This section follows a search through 12 films that contain antimony for an electron affinity of 4.191 eV, with a tolerance of 0.020 eV, where each candidate was calculated in turn with LDA in VASP 6.6.1. The crystal structures used here had been relaxed beforehand with PBE. The table below lists the band gap of each candidate, as known from earlier calculations.

```json
[
  {"candidate": "BiSb2I2Br(100)", "crystal structure": "P2_1", "film": "8.7 Å", "band gap (eV)": 1.144},
  {"candidate": "Ge2BiSbTe5(010)", "crystal structure": "Cm", "film": "12.3 Å", "band gap (eV)": 0.548},
  {"candidate": "GaSb(110)", "crystal structure": "zinc blende", "film": "4.4 Å", "band gap (eV)": 0.846},
  {"candidate": "AlGaSbAs(11-20)", "crystal structure": "P3m1", "film": "6.3 Å", "band gap (eV)": 0.509},
  {"candidate": "GaAlSb2(11-20)", "crystal structure": "R3m", "film": "4.4 Å", "band gap (eV)": 1.108},
  {"candidate": "Ga3Sb2As(010)", "crystal structure": "Imm2", "film": "12.9 Å", "band gap (eV)": 0.227},
  {"candidate": "Sn2Sb2Se5(010)", "crystal structure": "Cm", "film": "5.9 Å", "band gap (eV)": 1.087},
  {"candidate": "Bi2Sb2Te3Se3(010)", "crystal structure": "Cm", "film": "8.4 Å", "band gap (eV)": 0.807},
  {"candidate": "GaInSbAs(100)", "crystal structure": "Pmm2", "film": "10.9 Å", "band gap (eV)": 0.327},
  {"candidate": "Al3Ga2SbAs4(11-20)", "crystal structure": "R3m", "film": "8.3 Å", "band gap (eV)": 0.924},
  {"candidate": "GaIn2SbAs2(11-20)", "crystal structure": "P3m1", "film": "8.8 Å", "band gap (eV)": 0.691},
  {"candidate": "InSb(110)", "crystal structure": "zinc blende", "film": "7.0 Å", "band gap (eV)": 0.265}
]
```

Among films that contain antimony, a larger band gap has mostly gone along with a smaller electron affinity in earlier results, which served as a guide in this search. Starting with GaInSbAs(100), the calculation yields 4.419 eV. To bring the value down, the search moves to a larger band gap and takes GaIn2SbAs2(11-20) (0.691 eV), which gives 4.308 eV. A linear estimate from the two latest results places the target near a band gap of 1.075 eV, so Sn2Sb2Se5(010), whose band gap of 1.087 eV is the closest among those remaining, is next. It gives 3.974 eV. The two most recent results, joined by a straight line, point to a band gap near 0.830 eV, and GaSb(110), with 0.846 eV the closest of those left, gives 4.201 eV. This crystal meets the target within the tolerance and ends the search.